Among 9 films with (010) faces, the aim was to find one with an ionisation energy of 5.719 eV, within 0.060 eV. Each candidate was calculated separately with PBEsol in the unnamed plane-wave code. Before the search, the mean nearest-neighbour distance of each candidate was collected from earlier calculations:

| candidate | crystal structure | film | mean nearest-neighbour distance (Å) |
|---|---|---|---|
| PbSO3(010) | P2_1/m | 8.0 Å | 1.7357 |
| Ge4Sn2Te3Se3(010) | Cm | 6.3 Å | 2.6389 |
| CdSiN2(010) | Pna2_1 | 13.3 Å | 1.8447 |
| AlIn2SbP2(010) | Imm2 | 10.6 Å | 2.5174 |
| Mg2Cd3Te3Se2(010) | Cm | 4.5 Å | 2.5960 |
| Ge2BiSbTe5(010) | Cm | 6.1 Å | 2.7561 |
| Sc2GeTe3Se(010) | Imm2 | 14.5 Å | 2.7123 |
| SiO2(010) | Pna2_1 | 7.0 Å | 1.5833 |
| Mg2CdSe3(010) | Cc | 19.0 Å | 2.5575 |

Earlier results for films with (010) faces showed that those with a larger mean nearest-neighbour distance mostly had a lower ionisation energy, and this was used to guide the choice of candidates.

I started with Ge2BiSbTe5(010), which gave 4.476 eV. To bring the value up, a candidate with a smaller mean nearest-neighbour distance was needed. The choice was AlIn2SbP2(010), at 2.5174 Å, and its result was 4.649 eV. Since the result was below the target, I moved to a smaller mean nearest-neighbour distance and took PbSO3(010) (1.7357 Å). This gave 5.990 eV. A linear estimate based on the last two results gave a mean nearest-neighbour distance of about 1.8937 Å. The closest remaining candidate, CdSiN2(010) at 1.8447 Å, gave 5.717 eV. Since this was close enough to 5.719 eV, this crystal was the one looked for and the search ended after four runs.